# Ba2TiTaO6 (P4/mmm): adjusting the biaxial strain in the (001) plane to match a given volume per atom

We want the biaxial strain in the (001) plane that brings the volume per atom of Ba2TiTaO6 (P4/mmm) to 13.868 Å³, with a tolerance of 0.030 Å³. To find it, we run calculations with PBE in VASP 6.6.1 at several settings. For this exercise, a calculation can be done at -1, 0, +1 and +2 %, but not in between or beyond these values.

The first run, at 0 %, gives 13.680 Å³.

With the result too low, we use a piece of physics: stretching a crystal usually gives it more volume. That puts the next setting at +1 %, and the calculation gives 13.863 Å³. This meets the target of 13.868 Å³ within the tolerance, which took two runs in all.